**Setting the in-plane stress of GaAlN2 (P-4m2) by biaxial strain in the (001) plane**

Target: an in-plane stress of −5.968 GPa ± 0.600 GPa for GaAlN2 (P-4m2). Setting varied: biaxial strain in the (001) plane. Method: PET-MAD-S 1.6+D3(BJ) in UPET. Runs are available only at -2, -1, +1 and +2 %.

We begin at +1 % and obtain 2.841 GPa.

The current value is too high, and more stretching needs more tensile stress. This points to −2 % as the next setting. It gives −6.122 GPa.

The search is complete after two runs, since this value is within the tolerance.